Among 13 crystals of space group Cm, we look for one whose band gap equals 0.40 eV within 0.08 eV. SIESTA calculates the band gap at the vdW-DF-cx level for one candidate at a time. These calculations use structures previously relaxed with r2SCAN.

The following table gives the mean atomic mass of every candidate.

| candidate | mean atomic mass (u) |
|---|---|
| Pb7Te3Se3S | 150.16 |
| Si5GeSnC5 | 32.65 |
| Al3InN4 | 31.47 |
| Ga2In2AsP3 | 67.12 |
| LuScC3N6 | 30.91 |
| YScC3N6 | 23.09 |
| Ta3NbN5 | 78.42 |
| AlIn2BiAs2 | 102.57 |
| Al2In2AsP3 | 56.43 |
| Sc3AlIn2N6 | 39.63 |
| NbMoSi3C5 | 33.32 |
| Si4GeSn3 | 67.64 |
| Sc3Al2InN6 | 32.31 |

Among crystals of space group Cm, those with a higher mean atomic mass mostly have a smaller band gap, according to earlier results. We use this to choose the next candidate. We start with Al3InN4, which gives 2.40 eV. That is too high, so the next candidate has a higher mean atomic mass: AlIn2BiAs2, at 102.57 u. It gives 0.00 eV. The straight line through the two latest results hits the target near a mean atomic mass of 90.72 u. Ta3NbN5, at 78.42 u, is the nearest remaining choice and returns 0.00 eV. The result falls short of the target. We move to a lower mean atomic mass and take Al2In2AsP3 (56.43 u), which yields 1.37 eV. From the last two results, a linear estimate gives a mean atomic mass of about 72.00 u. The closest candidate left is Si4GeSn3 (67.64 u), which gives 0.00 eV. A straight line through the last two results puts the target at a mean atomic mass of about 64.37 u. The closest remaining candidate is Ga2In2AsP3, at 67.12 u, and it gives 0.63 eV. The search ends without a match. The results so far and the search rule put the wanted crystal at a mean atomic mass between 67.12 u and 67.64 u, but no untried candidate falls in that range. The closest result belongs to Ga2In2AsP3, at 0.63 eV.